**Picking one of the crystals that contain silicon by its maximum zone-centre phonon frequency without LO shift**

Our candidates are 10 crystals that contain silicon. The goal is a maximum zone-centre phonon frequency without LO shift of 437.62 cm⁻¹, within 20.00 cm⁻¹. Each calculation uses MACE-MPA-0 in MACE and covers one crystal.

First, the volume per atom of every candidate. Earlier calculations give these values:

<table>
<tr><th>candidate</th><th>volume per atom (Å³)</th></tr>
<tr><td>Sc2GaInSiO8 (Cm)</td><td>11.738</td></tr>
<tr><td>Mg2ZrSiO6 (R3)</td><td>10.320</td></tr>
<tr><td>CuAuSi4Sn4 (C2)</td><td>20.850</td></tr>
<tr><td>HfVSiC (R3m)</td><td>13.723</td></tr>
<tr><td>HfSi5Ge3C3 (P3m1)</td><td>15.003</td></tr>
<tr><td>ZrNbSi8Ge2 (Amm2)</td><td>17.003</td></tr>
<tr><td>NiPdRuSi6 (P3m1)</td><td>15.040</td></tr>
<tr><td>Si9Pb (C2)</td><td>16.989</td></tr>
<tr><td>Nb3Co3SiGe2 (P-6)</td><td>14.016</td></tr>
<tr><td>SiGeSn2 (P2_1/m)</td><td>28.075</td></tr>
</table>

Earlier results for crystals that contain silicon link the two properties the opposite way: a larger volume per atom mostly comes with a lower maximum zone-centre phonon frequency without LO shift. This holds for crystals that contain silicon, and we use it to guide the choice.

First candidate: CuAuSi4Sn4. Its maximum zone-centre phonon frequency without LO shift is 334.94 cm⁻¹.

The result is too low. We move to a smaller volume per atom and take ZrNbSi8Ge2 (17.003 Å³). It gives 335.08 cm⁻¹.

That is too low. So next we pick a crystal with a smaller volume per atom: Nb3Co3SiGe2, at 14.016 Å³. It gives 391.31 cm⁻¹.

Draw a straight line through the last two results. It reaches the target near a volume per atom of 11.556 Å³. The closest remaining candidate is Sc2GaInSiO8 (11.738 Å³), and it gives 740.43 cm⁻¹.

A straight line through the last two results puts the target at a volume per atom of about 13.714 Å³. Of the crystals left, HfVSiC comes nearest, at 13.723 Å³. It gives 482.88 cm⁻¹.

After five runs, the search stops here without a match. The results so far, read together with the rule that guided the search, put the wanted volume per atom between 13.723 Å³ and 14.016 Å³. None of the untried candidates falls in that range. The closest result was for HfVSiC, at 482.88 cm⁻¹.